**Films with (100) faces that contain tellurium screened for electron affinity**

I used HSE06 in VASP to find which of 10 films with (100) faces that contain tellurium reaches an electron affinity of 4.54 eV. The tolerance was 0.09 eV, and each run covered one candidate. The band gap of every candidate is already known from earlier calculations. I have listed them below.

```
candidate         crystal structure    film  band gap (eV)
TeO2(100)                  P4_12_12   9.7 Å          4.041
MgAg2GeTe4(100)               I-42m  15.8 Å          0.795
ZnCd4Te4Se(100)               I-4m2   9.0 Å          2.129
CdAg2SiTe4(100)               I-42m   9.4 Å          1.084
LaBiTeO2(100)                  I4mm   8.1 Å          2.088
Ag2GeTeS2(100)                 Imm2   6.2 Å          1.529
Al2CuAgTe4(100)               I-42m  15.2 Å          1.294
Zn4BeTe2Se3(100)               Imm2   8.1 Å          2.627
Zn4CdTe4Se(100)                Imm2   8.6 Å          2.549
Sn2Te5(100)                    C2/m  17.5 Å          1.250
```

Earlier results for films with (100) faces that contain tellurium show that those with a larger band gap mostly have a smaller electron affinity. I used that to choose among the candidates. The first candidate is MgAg2GeTe4(100). Its electron affinity comes out as 5.25 eV. Too high, so I picked Ag2GeTeS2(100), whose band gap is larger at 1.529 eV. Its result is 4.28 eV. From the last two runs, a linear estimate gives a band gap of roughly 1.332 eV. Al2CuAgTe4(100) has 1.294 eV, the nearest of those left. The result is 4.33 eV. The result is below the target. I moved to a crystal with a smaller band gap, CdAg2SiTe4(100) with 1.084 eV. It comes out at 4.56 eV. The answer is CdAg2SiTe4(100), at 4.56 eV.